At which biaxial strain in the (001) plane does the density of Al3In3Co2Ag2 (Pm) come to 7.424 g/cm³, within 0.009 g/cm³? I answered this with calculations using PBEsol in VASP. Only -4.5, -3, -1.5 and 0 % can be used as settings.

I started at 0 %, which gives 7.270 g/cm³. At this point the result was too low. It is known that stretching a crystal usually lowers its density, so the next run used −1.5 % and gave 7.346 g/cm³. Drawing a straight line through the two most recent results puts the target at roughly −3.0 %. The nearest setting I can use is −3 %. It gives 7.418 g/cm³. The value is within the tolerance, so the search was complete after three runs.